The question here is which pressure gives TiNbCl6 (Fm-3m) a density of 2.733 g/cm³, within 0.009 g/cm³. I calculated it with AM05 in VASP 6.6.1. I have 0, 1, 2 and 4 GPa to choose from when setting up runs, and nothing in between.

I began with 0 GPa and got 2.669 g/cm³. The result so far is too low. Since pressure raises the density, I moved to 2 GPa, which gives 2.760 g/cm³. The linear estimate from the last two points is about 1.4 GPa. I ran the closest available setting, 1 GPa, and got 2.716 g/cm³. The two neighbouring settings 1 GPa and 2 GPa enclose the target of 2.733 g/cm³, but both results miss it by more than the tolerance. The best I have is 1 GPa, which gives 2.716 g/cm³. By linear interpolation, the target would sit at about 1.4 GPa.